## Which of the crystals of four elements has the wanted mean nearest-neighbour distance

The target is a mean nearest-neighbour distance of 2.39 Å, within 0.03 Å. There are 8 crystals of four elements to choose from. Candidates are calculated one by one, using rev-vdW-DF2 in Quantum ESPRESSO.

No calculation is needed for the mean atomic mass. It is known for every candidate, as listed.

| candidate | structure | mean atomic mass (u) |
|---|---|---|
| WMoP2Br2 | P-6m2 | 83.6 |
| Si4Ge2PbC3 | R3m | 50.1 |
| ZnNiN2Cl2 | Amm2 | 37.2 |
| Ge2BiSbTe5 | R3m | 123.8 |
| SnPb4Te4Se | P4mm | 153.7 |
| TaCrAs2Cl2 | P-6m2 | 75.6 |
| Ti2ReWS8 | Pmm2 | 60.2 |
| TaWTe3S | P3m1 | 129.9 |

Earlier results cover crystals of four elements. In them, the mean nearest-neighbour distance is mostly larger where the mean atomic mass is higher. This helps decide which candidate to try.

1. Start with TaCrAs2Cl2. The calculation gives 2.50 Å.
2. That is too high. So the next crystal should have a lower mean atomic mass. The choice is Ti2ReWS8, with a mean atomic mass of 60.2 u. It gives 2.40 Å.

This is the crystal we were looking for.